Among 15 crystals that contain aluminium, we seek a Debye temperature of 631 K, within 20 K. Each trial is one SevenNet-0+D3(BJ) calculation in SevenNet 0.13.0.

Below, mean nearest-neighbour distance for each candidate, taken from earlier calculations.

| candidate | structure | mean nearest-neighbour distance (Å) |
|---|---|---|
| Al3Ga4As7 | C2 | 2.4508 |
| YAlO3 | cubic perovskite | 1.9983 |
| AlGa4As5 | R3m | 2.4551 |
| ScAl2InO6 | R3 | 1.9266 |
| La2AlGaO6 | R-3 | 2.0216 |
| YSc3Al4In4N12 | P3m1 | 2.1720 |
| AlGa3In2N6 | P3m1 | 1.9645 |
| Na3AlGeSe | Ima2 | 2.7303 |
| Al2In4AsPN4 | Cm | 2.0886 |
| Y3ScAl4In4N12 | P3m1 | 2.2062 |
| AlGaIn2O6 | R3 | 1.9694 |
| Al2GaInS6 | R3 | 2.3857 |
| AlGaIn2Se6 | P-6m2 | 2.5666 |
| YAlO3 | Imma | 1.9640 |
| Al2GaB3N6 | Cm | 1.6613 |

Earlier results for crystals that contain aluminium show that a larger mean nearest-neighbour distance mostly goes with a lower Debye temperature. This guides the choice. First, AlGa4As5. Its Debye temperature comes out as 278 K. Too low, so the next pick has a smaller mean nearest-neighbour distance: YAlO3 (Imma), 1.9640 Å, giving 628 K. So YAlO3 (Imma) is the crystal sought: 628 K, found after two runs.